Screening crystals that contain phosphorus for a given effective hole mass

The question was which of these 11 crystals that contain phosphorus reaches an effective hole mass of 0.741 mₑ, give or take 0.030 mₑ. I worked through them one by one with r2SCAN+rVV10 in the unnamed plane-wave code.

From earlier calculations, the band gap of each candidate is already known:

| candidate | band gap (eV) |
|---|---|
| AlGaAsP (Pmm2) | 1.74 |
| SnPS3 (Pc) | 2.14 |
| In6SbAs2P3 (P31m) | 0.31 |
| AlGa4In3P8 (Pm) | 1.59 |
| In4SbAsP2 (I-42m) | 0.36 |
| AsPO4 (Pnma) | 5.43 |
| In3As2P (Imm2) | 0.41 |
| AlGa2As2P (Pm) | 1.68 |
| Al4As3P (Amm2) | 1.60 |
| Al4SbAsP2 (I-42m) | 1.20 |
| SnPBr (P3m1) | 0.87 |

Earlier results for crystals that contain phosphorus show that those with a larger band gap mostly have a larger effective hole mass, so I used that to guide my choice.

The first candidate was AsPO4. Its effective hole mass is 3.529 mₑ. The result exceeded the target, and a candidate with a smaller band gap was chosen, AlGa4In3P8 at 1.59 eV. This gave 0.233 mₑ. The last two points, on a straight line, suggest a band gap of about 2.18 eV. Among those left, SnPS3 is nearest with 2.14 eV. It came out at 0.738 mₑ. So this is the crystal I was looking for, and I stopped after three runs.